**Finding a crystal with a chosen change in volume per atom among lanthanum-doped crystals that contain oxygen**

This search covers 9 lanthanum-doped crystals that contain oxygen. The goal is a change in volume per atom of 2.612 %, within 0.100 %. Candidates are calculated one at a time with MACE-MPA-0 in MACE 0.3.16. We start from known values. The table shows the distance to the site's neighbours of each candidate, taken from earlier calculations.

| candidate | crystal structure | defect | mean distance to neighbours (Å) |
|---|---|---|---|
| BaSrVSbO6 | F-43m | La-doped, cell of 40 atoms | 2.7946 |
| SrCaO4 | C2 | La-doped, cell of 54 atoms | 2.4866 |
| ScIn3O6 | R3 | La-doped, cell of 30 atoms | 2.4234 |
| MgZn2O3 | Cm | La-doped, cell of 36 atoms | 2.2828 |
| ZrO2 | Ccce | La-doped, +1.5% biaxial strain in the (110) plane, cell of 24 atoms | 2.4030 |
| Sr2ZrSnO6 | I4/m | La-doped, cell of 30 atoms | 2.6933 |
| Mg2Zn5O7 | R3m | La-doped, cell of 42 atoms | 2.2757 |
| Sr2TiNbO6 | I4/m | La-doped, cell of 30 atoms | 2.8117 |
| CdO | wurtzite | La-doped, cell of 36 atoms | 2.3097 |

The choice is guided by earlier results for lanthanum-doped crystals that contain oxygen. In those, the distance to the site's neighbours and the change in volume per atom mostly move in opposite directions. A larger distance to the site's neighbours therefore points to a smaller change in volume per atom. The first candidate is La-doped SrCaO4. Its change in volume per atom comes out as 2.078 %. We are below the target. Next is La-doped ScIn3O6, with a smaller distance to the site's neighbours of 2.4234 Å. Its result is 2.646 %. This is the crystal we were looking for. The search stops here.